### A target formation energy in crystals of space group P6_3mc that contain carbon

Out of 9 crystals of space group P6_3mc that contain carbon, we want the one with a formation energy of −0.266 eV/atom, give or take 0.020 eV/atom. Each candidate gets its own PBEsol run in SIESTA.

Each candidate has a known volume per atom from earlier calculations. They are listed below.

```
candidate  volume per atom (Å³)
NbGaC2                   13.501
VSbC2                    13.951
SiC                      10.485
VGaC2                    12.057
MoSiC2                   11.631
TaGaC2                   13.478
TiSiC2                   11.735
VSiC2                    10.961
TaSiC2                   12.288
```

Here is a useful trend. Among crystals of space group P6_3mc that contain carbon, when the volume per atom is larger, the formation energy is mostly higher too. Earlier results show this. We follow it. First candidate: TiSiC2. Result: −0.093 eV/atom. That's above the target. We go for a smaller volume per atom: VSiC2, with 10.961 Å³. Result: 0.082 eV/atom. The rule of thumb didn't hold for VSiC2. Its result is further from the target. The volume per atom alone doesn't decide it. We carry on. Since the value exceeds the target, SiC was taken next because of its smaller volume per atom of 10.485 Å³. The result is −0.253 eV/atom. That is close enough to −0.266 eV/atom. We are done after three runs.